## Screening crystals that contain iodine for a chosen transverse speed of sound

With MACE-MPA-0 in MACE 0.3.16, the transverse speed of sound of 11 crystals that contain iodine is calculated in turn to find one within 0.05 km/s of 1.88 km/s.

For each candidate, the volume per atom is known from earlier calculations:

```
candidate,volume per atom (Å³)
SrHgPI (Pmm2),36.128
Ca4CSI2 (C2/m),26.797
Y4PIO4 (C2/m),18.706
Cs2AuSbI6 (P4/mmm),45.368
CaZrPI (R3m),25.183
Li4H3IO3 (P2_1/m),14.408
CsCaI3 (Cmcm),46.057
Ba2I2O (Ibam),37.304
Th2SbIO2 (P4mm),21.653
BaZrPI (R3m),29.624
Li6I3N (P-3m1),20.386
```

Earlier results for crystals that contain iodine show that those with a larger volume per atom mostly have lower values of transverse speed of sound. This guides the choice.

Calculated first, Cs2AuSbI6 gives 1.21 km/s. The value is too low, so BaZrPI is tried next for its smaller volume per atom of 29.624 Å³. It gives 1.85 km/s. That meets the target of 1.88 km/s, and the search stops after two runs.